**Selecting a crystal with a prescribed ionisation energy from films that contain arsenic**

The task is to identify which of 10 films that contain arsenic reaches an ionisation energy of 5.24 eV within 0.03 eV. Calculations with LDA in GPAW 26.7.0 treat one candidate at a time. Structural relaxation preceded these calculations and was performed with r2SCAN. The band gap of the candidates, as obtained in earlier calculations, is summarised in the following table.

```
candidate          crystal structure    film  band gap (eV)
MgBe2As2(11-20)                P-3m1  15.1 Å          0.756
GaIn2SbAs2(100)                 Imm2   8.6 Å          0.843
Al2GaAsP2(010)                  Imm2   3.9 Å          1.978
Ga3In3Sb2As4(010)                 Cm  19.2 Å          0.222
GaAlAs2(11-20)                  P3m1  16.0 Å          1.111
Al4Sb2AsP(010)                    Cm  10.4 Å          0.548
GaAs(001)                       Pa-3  10.6 Å          0.595
Ga3AlAs4(11-20)                 P3m1  10.0 Å          1.301
Al2GaAs2P(010)                  Imm2  17.8 Å          0.958
Ga5As4P(100)                    Imm2   7.9 Å          1.017
```

Earlier results for films that contain arsenic show that those with a larger band gap mostly have a higher ionisation energy. This guides the choice of candidates.

The calculation for GaAs(001), taken first, yields 4.92 eV. To raise the value, the next candidate is Ga5As4P(100), with a larger band gap of 1.017 eV. Its result is 5.24 eV. The crystal therefore meets the requirement, and no further candidate is examined.